For AuPd3 (Cu3Au type), which biaxial strain in the (110) plane gives a volume per atom of 15.341 Å³, within 0.030 Å³? I find out by running PBEsol calculations in SIESTA 5.4.2. Keep in mind that the calculations cover just -2, -1, 0, +1 and +2 %. Values in between were not computed.

My first run, at 0 %, gives 15.188 Å³.

The current result is too low. I use the fact that stretching a crystal usually gives it more volume to choose the side, and run +2 %. The result is 15.518 Å³.

By a straight line through the two most recent points, the target lies at about +0.9 %. At +1 %, the closest setting I can use, I get 15.345 Å³.

Close enough: the search finishes here, after three runs in total.

The following table gathers the runs described above, listed in the order I ran them.

```
strain (%)  volume per atom (Å³)
0                         15.188
2                         15.518
1                         15.345
```